This search covers 8 crystals of four elements. The aim is an effective hole mass of 0.701 mₑ, within 0.030 mₑ, calculated with vdW-DF in SIESTA 5.4.2, one crystal after another. The table lists the minimum direct gap of every candidate, taken from earlier calculations.

```
candidate         minimum direct gap (eV)
YSc3AlN5 (Cm)                       1.403
Mg6ZnCdO8 (C2/m)                    2.601
YScIn2N4 (Fmmm)                     1.093
Li2TaNbO6 (R-3)                     2.820
Hf2SnPbO6 (Amm2)                    2.627
Sc3AlGaN5 (Cm)                      1.615
MgCdSeS (P3m1)                      1.227
Sc3AlInN5 (Cm)                      1.704
```

Within crystals of four elements, earlier results show that a larger minimum direct gap mostly means a larger effective hole mass. The search relies on this rule for these crystals only.

Starting candidate YScIn2N4. Result: 0.518 mₑ. The result lies below the target. Next is MgCdSeS, whose minimum direct gap is larger (1.227 eV), and it yields 0.434 mₑ. The value for MgCdSeS drifts away from the target. The minimum direct gap guides the search only in part, and we proceed. Since the value is too low, we try Sc3AlGaN5, which has a larger minimum direct gap (1.615 eV). Result: 0.476 mₑ. Too low. We pick Sc3AlInN5 with a larger minimum direct gap of 1.704 eV and obtain 0.689 mₑ. That settles it. This crystal is the one sought, found after four runs.